Goal: an ionisation energy of 7.8 eV, within 0.1 eV, among 8 films that contain germanium. Candidates are run singly with PBEsol+D3 in GPAW 26.7.0. All structures had been relaxed with PBEsol before these calculations. Earlier calculations give the band gap for each candidate:

```
candidate	crystal structure	film	band gap (eV)
ZnGeN2(100)	Pna2_1	8.2 Å	1.2
MgGeAs2(010)	Pna2_1	12.6 Å	1.0
Si2GeSnC2(010)	Cm	6.9 Å	0.2
SnGeSiC(11-20)	P3m1	7.4 Å	0.3
Ge3N4(0001)	P6_3/m	4.6 Å	0.5
Na2ZnGeO4(110)	C222_1	10.9 Å	2.7
Ge2SiN4(010)	P2_1/m	7.6 Å	1.0
SiGeO4(001)	P2_1	7.0 Å	3.2
```

Among films that contain germanium, a larger band gap has mostly gone with a higher ionisation energy in earlier results. The search uses this to choose candidates.

Candidate one, Ge2SiN4(010), yields 5.9 eV. The result is below target. Next is SiGeO4(001), with a larger band gap of 3.2 eV, giving 7.8 eV. The result lies within the tolerance, so the search stops at this crystal.